We want to know at which biaxial strain in the (001) plane the mean nearest-neighbour distance of SrMn7O12 (Im-3) comes to 2.0085 Å, allowing a deviation of 0.0010 Å. Calculations with SevenNet-0 in SevenNet give the answer. The runs can only be made at the following settings: -3, -2, -1 and 0 %.

The search begins with a run at −2 %, which gives 1.9988 Å. At this point the value is too low. It is known that stretching a crystal usually moves its atoms apart, so the search moves to −1 %. The result there is 2.0053 Å. Since the last step fell short of the target, we go on to 0 %. The result is 2.0115 Å. Neither −1 % nor 0 % gives a result within the tolerance, although 2.0085 Å lies between their results and no setting exists between them. Of the two, 0 % is closer, with 2.0115 Å. If we draw a straight line between the two results, it meets the target at about −0.5 %.